Finding the pressure that gives SiC (zinc blende) the wanted volume per atom

To find out at which pressure the volume per atom of SiC (zinc blende) equals 10.323 Å³ within 0.030 Å³, a series of AM05 runs was made in VASP. Runs exist for 0, 5, 10 and 15 GPa and for no other settings.

The search begins at 5 GPa, with a result of 10.110 Å³. The value so far is too low. Since pressure lowers the volume per atom, the next setting to try is 0 GPa, which gives 10.331 Å³. That counts as a match for the target, and the search ends here after two runs.